Among 9 crystals that contain titanium, one with a formation energy within 0.0400 eV/atom of -1.2857 eV/atom is sought. Calculations are performed with PBEsol in Quantum ESPRESSO 7.5 for a single candidate at a time.

Earlier calculations provide the volume per atom for every candidate, as given in the following table.

| candidate | structure | volume per atom (Å³) |
|---|---|---|
| Ti2SiGe | Pmmm | 14.845 |
| Ti2ZnPt | P4/mmm | 15.099 |
| Ca2TiGeAs4 | I-4 | 24.390 |
| TiMoN2 | Imm2 | 9.581 |
| TiMo3N4 | P2/m | 9.660 |
| CaTiN2 | I-42d | 14.015 |
| ZrTiNbN3 | Imm2 | 10.553 |
| Ti3Ga | P6_3/mmc | 15.733 |
| TiRu6W | P4/mmm | 13.850 |

In earlier results for crystals that contain titanium, the crystals with a larger volume per atom mostly also have a higher formation energy. The search makes use of this.

The search begins with Ti2SiGe, which gives -0.5676 eV/atom. Since the result is too high, the search moves to a smaller volume per atom. The candidate TiMoN2, whose volume per atom is 9.581 Å³, gives -1.2692 eV/atom. It is thus the crystal that was sought, and the search ends here.